## Finding the strain along [1-100] under uniaxial stress that gives TiMoS4 (P-6m2) a chosen volume per atom

At what strain along [1-100] under uniaxial stress does the volume per atom of TiMoS4 (P-6m2) reach 17.88 Å³, within 0.01 Å³? Calculations with PBE+D3(BJ) in GPAW answer this. Each run must use one of the listed settings. These are -0.75, 0, +0.75 and +1.5 %.

We start at 0 %. The result is 17.72 Å³.

Here the result is too low. It is known that stretching a crystal usually gives it more volume. Following this, we try +1.5 %. It yields 17.88 Å³. Close enough. The target of 17.88 Å³ is reached, and the search ends after two runs.